Problem: which of 14 crystals of space group Pm has a volume per atom of 18.538 Å³, to within 0.700 Å³? We calculate the volume per atom with PBEsol in VASP 6.6.1, one candidate at a time. The following table gives the known mean atomic mass of each candidate.

| candidate | mean atomic mass (u) |
|---|---|
| Al2In2PN3 | 44.57 |
| CuSnBi2 | 150.05 |
| Cd3Pd3As2 | 100.79 |
| Hg2BiSbAs2 | 146.96 |
| YSc4Al2InN8 | 34.35 |
| Al2Ga3InAs4P2 | 61.63 |
| HfGeSn4N8 | 59.86 |
| Zn2Hg4Te3SeS2 | 121.58 |
| Al4Ni3Pt | 59.89 |
| Zn3CdTe4 | 102.37 |
| Zn2TeSe | 84.33 |
| AlGa3SbAs3 | 72.83 |
| Ni2Cu3AgSn2 | 81.66 |
| Ni3PdB2 | 50.69 |

Among crystals of space group Pm, a higher mean atomic mass has so far mostly gone with a larger volume per atom. This guides the choice of the next candidate.

Our first candidate, Ni3PdB2, gives 9.945 Å³.

As the value falls short of the target, the next candidate is chosen with a higher mean atomic mass. This is Cd3Pd3As2 (100.79 u), which yields 18.242 Å³.

So this is the crystal we were looking for.